We sought the pressure at which the density of Ge2BiSb3Te8 (Cm) reaches 7.07 g/cm³, within 0.03 g/cm³, using MACE-MPA-0 calculations in MACE 0.3.16. The accessible settings are restricted to 0, 1, 2, 3 and 4 GPa.

The initial run at 0 GPa resulted in 6.68 g/cm³. So far the result is too low. It is known that pressure raises the density. The search therefore moves to 2 GPa. There the value is 7.00 g/cm³.

The last change moved toward the target but fell short. A run further on, at 3 GPa, gave 7.13 g/cm³. The search ends without a suitable setting. The neighbouring settings 2 GPa and 3 GPa bracket the target of 7.07 g/cm³. Both results lie outside the tolerance. The nearer result is 7.13 g/cm³, obtained at 3 GPa. Linear interpolation places the target at about 2.5 GPa.